**Finding a crystal with a required minimum direct gap among crystals that contain magnesium**

Here we search 10 crystals that contain magnesium for one with a minimum direct gap of 4.2 eV, accepting a deviation of 0.1 eV. The calculations, made one candidate at a time, use vdW-DF2 in SIESTA. It should be mentioned that the crystal structures were taken from an earlier relaxation with PBEsol.

The table below gives the mean atomic mass of each candidate, which is known in advance.

\begin{tabular}{lr}
\hline
candidate & mean atomic mass (u) \\
\hline
MgCd5Te3Se3 (P3m1) & 100.51 \\
Mg3HgTe3S (Pmm2) & 86.05 \\
CaMgO2 (P3m1) & 24.10 \\
Mg5ZnO6 (C2/m) & 23.57 \\
MgSnO2 (P3m1) & 43.75 \\
MgZnSi2N4 (Pc) & 25.24 \\
MgZn4CdO6 (Cm) & 41.19 \\
MgGeO3 (C2/c) & 28.99 \\
MgSnO3 (Pca2\_1) & 38.20 \\
MgZnO2 (P3m1) & 30.42 \\
\hline
\end{tabular}

For crystals that contain magnesium, earlier results suggest a simple rule: where the mean atomic mass is higher, the minimum direct gap is mostly smaller. We let this rule guide the search. Our starting candidate is MgGeO3, whose minimum direct gap is found to be 2.7 eV. Since the value is too low, the next candidate should have a lower mean atomic mass. We take Mg5ZnO6 (23.57 u) and find 4.2 eV. Its value matches the target of 4.2 eV within the tolerance, so this crystal is the one we sought.